Setting the mean nearest-neighbour distance of Ga5Sb2As3 (C2) through the choice of thickness of a film with (100) faces

We seek the thickness of a film with (100) faces at which the mean nearest-neighbour distance of Ga5Sb2As3 (C2) reaches 2.556 Å within 0.002 Å, using calculations with PBE in GPAW. Runs exist for 4.7, 9.4, 14.1 and 18.8 Å and for no other setting.

The first run, at 4.7 Å, gives 2.591 Å. The first run used an extreme setting and gave a value above the target, so only settings on one side remain. The next is 9.4 Å, which gives 2.564 Å.

The last step went the right way but not far enough, so the next run is at 14.1 Å, further on. It gives 2.557 Å. This lies within tolerance, so the search stops after three runs.